At what pressure does LuYGaN3 (Imm2) reach a lattice parameter c of 9.65 Å, within 0.01 Å? I worked it out with PET-OMat-S calculations in UPET. My runs are limited to 0, 3, 6, 9 and 12 GPa, with nothing in between.

First I tried 0 GPa. That gives 9.76 Å.

So far the value is too high. We know that pressure usually shortens the lattice parameters, so the next setting I tried was 6 GPa. It gave 9.65 Å.

This is close enough to 9.65 Å, so no further runs were needed.